To find which of 9 crystals that contain yttrium reaches a formation energy of -1.638 eV/atom within 0.100 eV/atom, candidates are calculated in turn with PBEsol in GPAW.

For each candidate, the volume per atom has been computed before. The following table lists these values.

| candidate | volume per atom (Å³) |
|---|---|
| La2YScO6 (P4/mmm) | 14.28 |
| Y4AsPSe3 (P-6m2) | 26.43 |
| YSe (wurtzite) | 30.26 |
| YSe (rock salt) | 22.96 |
| LaYCuS4 (I4mm) | 19.75 |
| YPb3 (Cu3Au type) | 27.60 |
| YAl2Ge2 (P-3m1) | 20.41 |
| YSc2AlN4 (P1) | 11.39 |
| YVO3 (Imma) | 11.09 |

Earlier results for crystals that contain yttrium show that those with a larger volume per atom mostly have a higher formation energy. This trend guides the choice of the next candidate.

1. For YVO3, the first candidate, the result is -2.949 eV/atom.
2. To raise the value toward the target, we move to a larger volume per atom with YAl2Ge2, whose volume per atom is 20.41 Å³. Its result is -0.450 eV/atom.
3. A straight line through the last two results puts the target at a volume per atom of about 15.98 Å³. Of the crystals left, La2YScO6 comes nearest (14.28 Å³), and it gives -3.219 eV/atom.
4. Joining the last two results with a straight line points to a volume per atom of about 17.78 Å³. Among those still untried, LaYCuS4 (19.75 Å³) is nearest, and its result is -1.548 eV/atom.

Its result matches the target of -1.638 eV/atom within the tolerance, so the search stops after four runs with this crystal.